**Searching sheets that contain tin for a chosen minimum direct gap**

There are 14 sheets that contain tin to choose from, and the one wanted has a minimum direct gap of 1.576 eV, to within 0.100 eV. Its minimum direct gap is found by calculations with PBEsol in GPAW 26.7.0, done for one candidate after another. For each candidate, the mean nearest-neighbour distance has been calculated before, and the values are given in the table below.

```
candidate   mean nearest-neighbour distance (Å)
SnPbTe2                                   2.933
GeSnSeS                                   2.538
Pt2SnTe6                                  2.696
Hf2SnS6                                   2.514
SnCl2                                     2.844
HgSnSe2                                   2.670
Pt2SnS6                                   2.396
HgSnBi4Te8                                2.995
GeSnS2                                    2.464
ZrHf2SnS8                                 2.528
Pt2SnSe6                                  2.520
MgSnO2                                    2.045
SnPbO2                                    2.253
Hf2PtSnS8                                 2.482
```

For sheets that contain tin, previous calculations suggest that a larger mean nearest-neighbour distance usually goes together with a smaller value of the minimum direct gap. The search made use of this trend. The search starts with MgSnO2, which gives 3.116 eV. The result lies above the target, so Hf2PtSnS8 is tried next, as its mean nearest-neighbour distance is larger (2.482 Å). It gives 1.326 eV. The last two results give a straight line. The target lies at a mean nearest-neighbour distance of about 2.421 Å. Of the candidates left, Pt2SnS6 is closest (2.396 Å). It gives 1.823 eV. A straight line through the two latest results points to a mean nearest-neighbour distance near 2.439 Å. The remaining candidate closest to this is GeSnS2 (2.464 Å). The calculation yields 1.522 eV. The result is within the tolerance, which means this crystal is the answer, found after four runs.